Selecting among crystals of three elements by their minimum direct gap

The question here is which of 11 crystals of three elements has a minimum direct gap of 0.422 eV to within 0.100 eV. We calculate the minimum direct gap candidate by candidate with LDA, using CP2K 2026.2. The volume per atom of each candidate is known from earlier calculations and is listed below.

```
candidate,structure,volume per atom (Å³)
CaIn2O4,spinel,14.02
Na3AsS4,I-43m,20.26
YPO4,I4_1/amd,11.50
AlBN2,Pmn2_1,7.79
Ge2TeS,Cm,22.46
MgSb2O6,C2/m,12.32
GaBP2,R3m,15.36
MgTiO3,C2/m,11.22
ScInN2,Pmn2_1,14.51
GeSiC2,P-4m2,10.74
BiBrO,P4/nmm,20.04
```

For crystals of three elements, earlier results indicate that the minimum direct gap is mostly smaller where the volume per atom is larger. We rely on this when choosing candidates.

Calculating CaIn2O4 first, we find a minimum direct gap of 2.034 eV.

Since the value is too high, the next candidate should have a larger volume per atom. We chose BiBrO, with 20.04 Å³, and found 2.187 eV.

Against expectation, the value for BiBrO moved away from the target, so the volume per atom is only part of the picture. We continue nonetheless. To bring the result down, we pick a crystal with a larger volume per atom, namely Ge2TeS (22.46 Å³), and obtain 0.469 eV.

The result falls within the tolerance, so this is the crystal the search was after.